At what biaxial strain in the (001) plane does the in-plane stress of Mg2ZnO3 (I4/mmm) come to 2.4 GPa, within 0.5 GPa? Calculations with optB88-vdW in SIESTA will settle this. We should keep in mind that runs can only be made at the following settings: -1.6, -0.8, +0.8 and +1.6 %.

A first run at +1.6 % yields 4.5 GPa. The value so far is too high. Since more stretching needs more tensile stress, the next setting should lie on the side this indicates, and so we take +0.8 %, which gives 2.3 GPa. With this the target of 2.4 GPa is reached within the tolerance, and the search ends after two runs.